Task: find which of 10 crystals of space group I-42m has a formation energy of -0.810 eV/atom, within 0.100 eV/atom. The formation energy is calculated for one candidate at a time with PBEsol in Quantum ESPRESSO. The mean atomic mass is available for all candidates beforehand:

```
candidate  mean atomic mass (u)
Al2GaInP4                    45
ScTi2AgO6                    34
ScZr2CuO6                    39
K3NbO8                       28
ZrHf2NbO8                    56
ScZr2AuO6                    52
Au2HgGeS4                    99
Cu2GeSe4                     74
SrCaPb2S6                    73
ScZr2AgO6                    43
```

Within crystals of space group I-42m, candidates with a higher mean atomic mass have mostly shown a higher formation energy in earlier results, which directs the selection. Run 1: ScZr2AgO6, giving -2.796 eV/atom. Next, with a higher mean atomic mass: Cu2GeSe4 (74 u), giving -0.151 eV/atom. From a straight line through the last two runs, the target lies near a mean atomic mass of 66 u. SrCaPb2S6 (73 u) is nearest among the rest and gives -0.856 eV/atom. This crystal is the match, found after three runs.